Exercise: screening crystals that contain tellurium for a chosen density

The task is to find, among 11 crystals that contain tellurium, a crystal whose density is 5.0 g/cm³ within 0.1 g/cm³. I run PBE+D3(BJ) in VASP for one candidate after another. I list the known mean atomic mass for each candidate here.

| candidate | structure | mean atomic mass (u) |
|---|---|---|
| NbMo3Te3Se2S3 | Pm | 84.81 |
| WMoTe2S2 | P-6m2 | 99.85 |
| ZrTe2 | Pa-3 | 115.47 |
| Ga4TeSe2S | P3m1 | 74.56 |
| TeS2 | C2 | 63.91 |
| TaMoTe3S | P3m1 | 115.29 |
| Mo4Te3SeS4 | Pm | 81.15 |
| Bi2Te3 | Pnma | 160.15 |
| Hf4Te3Se5 | Cm | 124.30 |
| Sc2Te2Se | R3m | 84.82 |
| HfTiTe2Se2 | Pm | 106.58 |

I choose the candidates using a trend from earlier results: among crystals that contain tellurium, the density is mostly higher where the mean atomic mass is higher.

The first candidate is NbMo3Te3Se2S3, and its density comes out as 6.8 g/cm³.

Since the value is too high, I move to TeS2, whose mean atomic mass is lower at 63.91 u. The result is 4.3 g/cm³.

A straight line through the last two results puts the target at a mean atomic mass of about 69.76 u. Of the candidates left, Ga4TeSe2S comes nearest (74.56 u), and it gives 5.0 g/cm³.

That fits 5.0 g/cm³ within the tolerance, and the search ends after three runs.